The goal is a density of 5.1 g/cm³, within 0.3 g/cm³, found among 9 crystals of two elements. The density of each candidate is calculated in turn with PBE in VASP. The candidates and their known mean atomic mass are as follows.

| candidate | mean atomic mass (u) |
|---|---|
| PC5 (P-31m) | 15.2 |
| ZrAl (WC type) | 59.1 |
| B3N (P3m1) | 11.6 |
| Cs3Rh (Cu3Au type) | 125.4 |
| PtGe3 (Cu3Au type) | 103.2 |
| ZnSe3 (Fm-3m) | 75.6 |
| LiRh2 (P-3m1) | 70.9 |
| Be3Te4 (C2) | 76.8 |
| CaB2 (P2/m) | 20.6 |

We can use a trend seen before in crystals of two elements: a higher mean atomic mass mostly comes with a higher density. It points to the next candidate.

The first candidate is PC5. Its density comes out at 2.2 g/cm³. The value falls short, so we pick ZrAl, with a higher mean atomic mass of 59.1 u. Its result is 4.9 g/cm³. This is the one. No further candidates are needed.